This search fixes the biaxial strain in the (111) plane for which Rb2WCl6 (Fm-3m) reaches a volume per atom of 25.38 Å³, give or take 0.07 Å³. Calculations: PBEsol, GPAW. The only settings we can calculate are -3, -2, -1 and 0 %.

We begin with 0 %, which yields 26.27 Å³. The current value is too high. Because stretching a crystal usually gives it more volume, the search continues with −2 % and gets 25.55 Å³. The value moves toward the target but does not reach it, so we go further to −3 %: 25.18 Å³. Between the neighbouring settings −3 % and −2 %, the result passes 25.38 Å³, but neither run lands within the tolerance. The closest setting is −2 % with 25.55 Å³. A linear estimate places the target at roughly −2.5 %.